The aim is to find, among 10 point defects in crystals that contain gallium, a crystal whose defect formation energy is 3.9 eV to within 0.1 eV. Candidates are calculated one after another using PET-OMAD-S in UPET 0.3.1.

The maximum shift of a host atom of each candidate is known from earlier calculations and is listed below.

| candidate | crystal structure | defect | max. shift of a host atom (Å) |
|---|---|---|---|
| Al2Ga4P5N | C2 | Ga vacancy (next to 4 P), cell of 35 atoms | 0.64 |
| Al2Ga2PdGe | R3m | Ge-on-Pd antisite, cell of 24 atoms | 0.16 |
| Ti4AlGaC2 | P-6m2 | Ti-on-Ga antisite, cell of 32 atoms | 0.09 |
| Ga3InAs4 | Amm2 | Ga vacancy (site 2 of 2), cell of 31 atoms | 0.30 |
| AlGa2SbAs2 | Imm2 | As vacancy (next to 2 Al and 2 Ga), cell of 29 atoms | 0.54 |
| AlGa3Sb4 | P-43m | Li interstitial, cell of 33 atoms | 0.09 |
| AlGaAu | I-4m2 | Au-on-Ga antisite, +4.5% biaxial strain in the (001) plane, cell of 24 atoms | 0.11 |
| Sc2AlGaN4 | R3m | N vacancy (next to 3 Al and 3 Ga), cell of 31 atoms | 0.08 |
| Nb4GaSe8 | F-43m | Se vacancy (4-fold site), cell of 25 atoms | 0.63 |
| AlGaAsN | R3m | Al vacancy, cell of 27 atoms | 0.53 |

Previous calculations on point defects in crystals that contain gallium show that a higher defect formation energy is mostly found together with a larger maximum shift of a host atom. The next candidate is chosen with this in mind. The Ge-on-Pd antisite in Al2Ga2PdGe is calculated first. Its defect formation energy is 2.3 eV. The value lies below the target. Moving to a larger maximum shift of a host atom, the next choice is the Al vacancy in AlGaAsN (maximum shift of a host atom: 0.53 Å), with the result 1.2 eV. The result for the Al vacancy in AlGaAsN moved away from the target, contrary to the rule of thumb, so maximum shift of a host atom is not all that matters. The search continues. Being too low, the last result points to a larger maximum shift of a host atom. The Ga vacancy in Al2Ga4P5N, with 0.64 Å, is calculated next and gives 4.0 eV. This crystal therefore meets the requirement, and the search concludes after three runs.